Searching among crystals that contain cobalt for a particular transverse speed of sound

My aim was a crystal with a transverse speed of sound of 2.160 km/s, within 0.040 km/s, chosen from 11 crystals that contain cobalt. I calculated each candidate's transverse speed of sound in turn with SevenNet-l3i5 in SevenNet 0.13.0.

Each candidate's mean atomic mass was available before the search:

```
candidate     structure  mean atomic mass (u)
Ti3TaCo8            R3m                  66.3
CoRh               Imma                  80.9
Al7Co5Pt2          P2/m                  62.4
Al3Co        Cu3Au type                  35.0
MgCo4Ge           P-6m2                  55.4
Co5Rh              C2/m                  66.3
FeCoSn2          P6/mmm                  88.0
CoW3Si6Ge2         C2/m                  77.0
CoNi2WSi8          P2/m                  48.7
La2In8Co         P4/mmm                 114.1
Cr3FeCoMoB4          Pm                  41.0
```

To pick the next candidate, I leaned on a pattern seen in earlier results for crystals that contain cobalt: where the mean atomic mass is higher, the transverse speed of sound is mostly lower.

The search opens with La2In8Co, whose transverse speed of sound turns out to be 1.552 km/s.

The result is below the target, so I picked CoRh, whose mean atomic mass is lower at 80.9 u. It gives 2.830 km/s.

Since the value is too high, I chose FeCoSn2, with a mean atomic mass of 88.0 u, which is higher. The result is 2.165 km/s.

This is the crystal I was looking for, and the search ends after three runs.